Searching among crystals of space group R-3m for a given mean nearest-neighbour distance

The aim is to identify, among 16 crystals of space group R-3m, one with a mean nearest-neighbour distance of 3.0284 Å within 0.0400 Å, and to this end the candidates are calculated one at a time with PBEsol in VASP.

Each candidate's mean atomic mass is available beforehand and is given in the following table.

| candidate | mean atomic mass (u) |
|---|---|
| Sn4As3 | 99.9 |
| Sn | 118.7 |
| VW | 117.4 |
| Zr2VB6 | 33.1 |
| Mg2TeSe | 63.8 |
| K4CdAs2 | 59.8 |
| Hf2Ta2NbC5 | 87.2 |
| Al4CoNi2 | 40.6 |
| Pb5Te2Se3 | 152.8 |
| Zr2Nb2MoC5 | 52.4 |
| Ba2BrN | 92.1 |
| Ga2AsP | 61.3 |
| Sr3P2O8 | 34.8 |
| Ni6HgSn | 83.9 |
| Sr4Se3S | 77.4 |
| MgCdTe2 | 98.0 |

Among crystals of space group R-3m, a higher mean atomic mass has mostly gone together with a larger mean nearest-neighbour distance in earlier results, which provides a guide for the search. For the first candidate, Al4CoNi2, the result is 2.4223 Å. The result lies below the target, so the next candidate should have a higher mean atomic mass. This is Ba2BrN, whose mean atomic mass is 92.1 u, and it yields 2.9479 Å. A straight line through the last two results puts the target at a mean atomic mass of about 100.0 u. Among the remaining candidates, Sn4As3 comes nearest, with 99.9 u, and it gives 2.8019 Å. This result for Sn4As3 departs from the expected trend and moves away from the target, a sign that other factors besides the mean atomic mass play a part. The search is therefore continued. Because the value is below the target, Sn is tried next, since its mean atomic mass of 118.7 u is higher. It returns 3.0370 Å. This crystal is therefore the one that was sought, and the search ends here.